### A search of crystals of space group P6/mmm for a chosen density

The question is which of 10 crystals of space group P6/mmm has a density of 7.5 g/cm³, within 0.5 g/cm³. The density is calculated with PBE in the unnamed plane-wave code, one candidate at a time.

The candidates are listed below together with their known mean atomic mass.

```
candidate  mean atomic mass (u)
CuOs2                     148.0
TiTe2                     101.0
InO                        65.4
Ru2Pb                     136.4
Ti2SiSe2                   56.4
BiC2                       77.7
Be2Au                      71.7
BaTiO3                     46.6
W5B                       155.0
HfBeP2                     62.4
```

Among crystals of space group P6/mmm, a higher mean atomic mass has generally gone together with a higher density in earlier results, which helps to decide which candidate to try.

The first candidate is W5B, with a calculated density of 16.8 g/cm³. As the result is too high, the search moves to a lower mean atomic mass and takes BiC2 (77.7 u), which comes out at 6.5 g/cm³. To bring the result up, a crystal with a higher mean atomic mass is needed, and TiTe2, with a mean atomic mass of 101.0 u, gives 6.6 g/cm³. Since the result lies below the target, the next candidate should have a higher mean atomic mass. The crystal Ru2Pb, with 136.4 u, gives 12.8 g/cm³. The search ends here without a match. Taken together, the results so far and the rule that guided the search place the mean atomic mass of the wanted crystal between 101.0 u and 136.4 u, yet none of the untried candidates falls in that range. The closest value found was that of TiTe2, at 6.6 g/cm³.